Runs with G0W0@PBE in ABINIT were carried out on TaAgO3 (cubic perovskite) to find the biaxial strain in the (001) plane that gives a band gap of 2.43 eV, within 0.02 eV. The crystal structures had been relaxed with PBEsol before these calculations were made. The choice of setting is confined to 0, +1.5, +3 and +4.5 %, as runs cannot be performed anywhere else.

A first run was made at 0 %, giving 2.65 eV.

The first run used an extreme setting and gave too high a value. The search can therefore proceed in one direction only, and +3 % is selected next. The result is 2.43 eV. This meets the target of 2.43 eV: at +3 %, 2.43 eV was obtained, after two runs in all.